Among 11 crystals of space group P3m1, which one reaches a net spin moment per atom of 0.75 μB, within 0.07 μB? Calculations with r2SCAN in VASP 6.6.1 go through them one at a time. For the record, PBE was used to relax the crystal structures before these values were calculated. For every candidate, earlier calculations provide the density of states near the Fermi level, listed below.

<table>
<tr><th>candidate</th><th>DOS within 0.2 eV of the Fermi level (states/eV per atom)</th></tr>
<tr><td>CoCuPd</td><td>0.79</td></tr>
<tr><td>GaCuO2</td><td>0.33</td></tr>
<tr><td>MnFe2Co7</td><td>0.77</td></tr>
<tr><td>Co3Cu2</td><td>0.63</td></tr>
<tr><td>FePdPt</td><td>0.68</td></tr>
<tr><td>TiAl2Co</td><td>0.63</td></tr>
<tr><td>MgCuO2</td><td>0.43</td></tr>
<tr><td>FeCoPt</td><td>0.83</td></tr>
<tr><td>TiCrMoN3</td><td>0.42</td></tr>
<tr><td>ZrTiNbO6</td><td>0.49</td></tr>
<tr><td>NiPt2Rh</td><td>1.11</td></tr>
</table>

Earlier results for crystals of space group P3m1 show that those with a higher density of states near the Fermi level mostly have a larger net spin moment per atom, which helps guide the choice.

For the first candidate, MgCuO2, the calculated net spin moment per atom is 0.25 μB. The result is below the target. Moving to a higher density of states near the Fermi level, we try TiAl2Co (0.63 states/eV per atom), which gives 0.23 μB. The value for TiAl2Co drifted away from the target despite its density of states near the Fermi level. So density of states near the Fermi level is not all that matters, and the search carries on. Since the value falls short, we turn to CoCuPd, with a higher density of states near the Fermi level of 0.79 states/eV per atom. The result is 0.74 μB. That is a match, which ends the search after three runs.